We search 10 crystals of space group R3m for an isotopically pure lattice thermal conductivity at 300 K of 24.5 W/(m K), within 2.0 W/(m K), running r2SCAN in the unnamed plane-wave code for one candidate at a time.

The table below gives the known mean atomic mass of every candidate.

| candidate | mean atomic mass (u) |
|---|---|
| YSc3InN5 | 40.86 |
| AlIn3As2P2 | 72.90 |
| Al2GaIn2N5 | 42.34 |
| Si3Ge11 | 63.08 |
| Ga5Sb4As | 91.06 |
| AlGaIn2N4 | 47.80 |
| AlIn4Sb5 | 109.51 |
| Cd4HgTe3Se2 | 119.10 |
| Ga5SbAs3P | 72.61 |
| Zn5Te2Se2S | 77.21 |

Among crystals of space group R3m, a higher mean atomic mass has mostly gone with a lower isotopically pure lattice thermal conductivity at 300 K in earlier results, and this guides which candidate we try.

1. Candidate one: AlGaIn2N4. Result: 65.3 W/(m K).
2. The value is above the target. A higher mean atomic mass is therefore sought, and Ga5Sb4As (91.06 u) is calculated next, giving 21.4 W/(m K).
3. The result is below the target, which points to a crystal with a lower mean atomic mass. For Zn5Te2Se2S, with a mean atomic mass of 77.21 u, the value obtained is 9.2 W/(m K).
4. The result for Zn5Te2Se2S moved away from the target, against the rule of thumb, so the mean atomic mass is not all that counts. The search goes on. Because the result is too low, Si3Ge11 is calculated next. Its mean atomic mass of 63.08 u is lower, and it yields 48.4 W/(m K).
5. Following a straight line through the last two points, we look for a mean atomic mass near 71.69 u. That leads to Ga5SbAs3P (72.61 u), with a result of 23.4 W/(m K).

This crystal meets the target, and the search ends after five runs.